At which pressure does the volume per atom of Ca3H2I4 (I4/mmm) come to 34.66 Å³, within 0.40 Å³? We answer this with calculations using PBEsol in GPAW. Runs are possible only at 0, 1.5, 3 and 6 GPa, and the search therefore stays within this set.

The first run, at 0 GPa, gives 37.67 Å³.

So far the value is too high. We know that pressure lowers the volume per atom. The next run therefore uses 1.5 GPa and returns 34.56 Å³.

This lies within the tolerance, and the search ends after two runs.